Screening films that contain phosphorus by ionisation energy

Which of 11 films that contain phosphorus has an ionisation energy of 5.150 eV, within 0.050 eV? The ionisation energy was calculated with PBEsol in Quantum ESPRESSO 7.5, one candidate at a time. Below, each candidate is listed with its mean nearest-neighbour distance as found in earlier calculations.

```
candidate           crystal structure                     film  mean nearest-neighbour distance (Å)
Ta3P3Se2O13(100)                    –  10 Å, Se at the surface                                 1.70
Ga2PN(11-20)                      R3m                    5.3 Å                                 2.01
GaTlAsP(11-20)                   P3m1                   10.2 Å                                 2.45
ScPO4(110)                   I4_1/amd                    4.7 Å                                 1.64
Al3GaIn2As3P3(010)                 Cm                   12.1 Å                                 2.40
In2AsP(110)                         –    9 Å, P at the surface                                 2.56
Mg3P2(111)                      Pn-3m                    3.5 Å                                 2.42
MgZn2P2(11-20)                  P-3m1                    7.8 Å                                 2.42
AlP(10-10)                   wurtzite                    6.7 Å                                 2.30
B2PN(11-20)                      P3m1                    5.8 Å                                 1.57
AlGa3As2P2(010)                    Cm                    5.9 Å                                 2.37
```

The choice is guided by earlier results for films that contain phosphorus. In these, crystals with a larger mean nearest-neighbour distance mostly have a lower ionisation energy.

1. Starting with B2PN(11-20), the calculated ionisation energy is 5.304 eV.
2. That is too high, so a crystal with a larger mean nearest-neighbour distance comes next: ScPO4(110), with a mean nearest-neighbour distance of 1.64 Å. It gives 7.845 eV.
3. Here ScPO4(110) moved the result away from the target, against expectation from the rule of thumb. The mean nearest-neighbour distance alone does not settle it, and we go on. Since the value is too high, the next candidate should have a larger mean nearest-neighbour distance. That is In2AsP(110), at 2.56 Å, and it yields 5.117 eV.

The search is finished: this is the crystal that was sought, found after three runs.